We determine the pressure at which the lattice parameter a of In12CuAg2Au (Pmm2) reaches 4.6432 Å within 0.0040 Å, using r2SCAN calculations in VASP. Within this study, simulations are restricted to 0, 0.5, 1 and 2 GPa.

Initially, at 0 GPa, the value is 4.6816 Å. The value so far is too high. Since pressure usually shortens the lattice parameters, the next run uses 1 GPa and gives 4.6562 Å. Further along, at 2 GPa, the result is 4.6338 Å. Although the target of 4.6432 Å falls between the results for 1 GPa and 2 GPa, neither neighbouring setting is within the tolerance. The nearest result, 4.6338 Å, comes from 2 GPa. Interpolating linearly gives an estimate of about 1.58 GPa.

For reference, each run is given below in chronological order.

| pressure (GPa) | a (Å) |
|---|---|
| 0 | 4.6816 |
| 1 | 4.6562 |
| 2 | 4.6338 |